Finding the strain along [001] under uniaxial stress that gives MoSiGe (I4mm) the wanted uniaxial stress

For MoSiGe (I4mm), the uniaxial stress should come to -6.683 GPa, within 0.600 GPa, and the task is to find the strain along [001] under uniaxial stress that does this. Calculations are made with PBEsol in GPAW. Runs are possible only at the following settings: -1.5, -0.75, +0.75 and +1.5 %.

Starting at -0.75 %, the calculation gives -3.086 GPa. So far the result is too high. It is known that more stretching needs more tensile stress. That points to -1.5 % as the next setting, and it gives -6.424 GPa. This lies within the tolerance of the target, so the search ends here.